Calculations with PBE in VASP 6.6.1 were used to find the biaxial strain in the (001) plane that brought the density of LaAl2BiO6 (I-42m) to 7.590 g/cm³, within 0.010 g/cm³. The runs were limited to -1.5, -0.75, 0, +0.75 and +1.5 %. No other settings were possible.

Run 1 was made at 0 % and gave 7.461 g/cm³.

Since the value was too low and stretching a crystal usually lowers its density, the setting was moved to -1.5 %. That run gave 7.587 g/cm³.

That met the target within the tolerance. The search was closed after two runs.